Using CP2K 2026.2 with PBE+D3(BJ), we look for the pressure at which the band gap of Ga3InO6 (Cm) comes to 2.07 eV, to within 0.02 eV. Relaxation of the structures had been done with PBEsol ahead of these runs. At settings other than 0, 3, 6, 9 and 12 GPa, no runs can be done.

With 12 GPa as the starting point, the value is 2.16 eV. With the first run at a limit of the range and its value too high, the remaining choices all lie on one side. The run at 6 GPa yields 1.99 eV. Following a straight line through the last two runs leads to about 8.8 GPa. At 9 GPa, nearest to that, the result is 2.08 eV. The target of 2.07 eV is met within the tolerance, and the search is complete after three runs.